Task: find the biaxial strain in the (010) plane at which CuBiO2 (Immm) has a volume per atom of 16.34 Å³, give or take 0.03 Å³. Each run uses r2SCAN in VASP 6.6.1. Calculations can be run at -2.25, -1.5, -0.75 and 0 %, and at no other setting.

To begin, we take 0 %. This yields 16.53 Å³.

So far the value is too high. Since stretching a crystal usually gives it more volume, the search moves to -0.75 %. The result is 16.35 Å³. That is close enough to 16.34 Å³. The search stops after two runs.